Determination of the share of Si replaced by Ge required for a target Debye temperature in LiGaSi (half-Heusler)

Calculations at the PBEsol level with GPAW were used to find the share of Si replaced by Ge for which the Debye temperature of LiGaSi (half-Heusler) equals 438 K to within 5 K. No runs are possible at settings other than 0, 25, 50, 75 and 100 %.

A first run at 0 % gave 466 K. The first run sat at the edge of the available settings and exceeded the target. The search therefore moved inward to 50 %, where the result was 409 K. A linear estimate based on the last two results places the target near 25 %. The closest available setting is 25 %, at which 440 K was obtained. This is within the tolerance, and the search was therefore ended.